Matching a required minimum direct gap within crystals that contain strontium

Of 16 crystals that contain strontium, which reaches a minimum direct gap of 2.9 eV, within 0.1 eV? Calculations with r2SCAN in VASP 6.6.1 answer this, one candidate at a time.

The table gives the formation energy of every candidate from earlier calculations.

| candidate | structure | formation energy (eV/atom) |
|---|---|---|
| SrSe2 | I4/mmm | -1.4565 |
| SrMg2As2 | P-3m1 | -1.1664 |
| Sr2SnPbO6 | Fm-3m | -2.1549 |
| Sr2SnO4 | I4/mmm | -2.6703 |
| BaSrZr2O6 | R3m | -3.6216 |
| BaSrZr2O6 | Fm-3m | -3.6216 |
| BaSrTiSnO6 | Pmmm | -2.9769 |
| SrCa2Te3 | P-3m1 | -1.9561 |
| BaSrZr2O6 | Cmcm | -3.6358 |
| Sr3Cd2O5 | Immm | -2.1696 |
| Sr2ZrSnO6 | P4/mmm | -3.0475 |
| SrTi2SnO6 | P4/mmm | -2.9438 |
| Sr2NbAlO6 | Fm-3m | -3.3487 |
| SrAlGeH | P3m1 | -0.6159 |
| Sr3HfSn2O9 | P4/mmm | -2.8990 |
| Sr4Bi2O | I4/mmm | -1.7254 |

The choice is guided by earlier results for crystals that contain strontium: a higher formation energy usually comes with a smaller minimum direct gap.

BaSrTiSnO6 is calculated first and gives 3.3 eV. The value lies above the target, so Sr2SnO4 is chosen for its higher formation energy, -2.6703 eV/atom. It yields 3.9 eV. The result for Sr2SnO4 moved away from the target, against the rule of thumb, so formation energy is not all that counts. Since the value is too high, SrCa2Te3 is tried next for its higher formation energy of -1.9561 eV/atom. It gives 2.9 eV. This is within the tolerance, and the search stops at this crystal after three runs.